**Finding the strain along [0001] under uniaxial stress at which Ga3InSeS3 (P3m1) reaches a given band gap**

I looked for the strain along [0001] under uniaxial stress at which the band gap of Ga3InSeS3 (P3m1) comes to 1.37 eV, within 0.01 eV, using rSCAN in GPAW. The geometries come from a prior relaxation with PBE+D3(BJ). Runs are possible only at -3, -2, -1 and 0 %.

At 0 %, the first run gives 1.53 eV. With the first run at the limit of the range giving a value that was too high, every remaining setting lies on one side of it. Next in line was -1 %, which gave 1.45 eV. A straight line through the last two runs reaches the target at about -2.0 %. The nearest available setting is -2 %, which gives 1.37 eV. That is close enough to 1.37 eV, so no further runs are needed.